This memo tracks a search on Al4As3P (P-43m). The share of As replaced by Sb is varied until the density is 3.61 g/cm³ within 0.03 g/cm³. All runs use PBEsol in VASP 6.6.1. The calculations cover 0, 33.3, 66.7 and 100 %. No other settings are available.

Run 1 at 66.7 % gives 3.76 g/cm³. Above target. We try 100 % to learn which way to move. It gives 3.90 g/cm³. A straight line through the last two runs reaches the target at about 31 %. The nearest available setting is 33.3 %. It gives 3.59 g/cm³. That meets the target of 3.61 g/cm³ within the tolerance. No further runs are needed.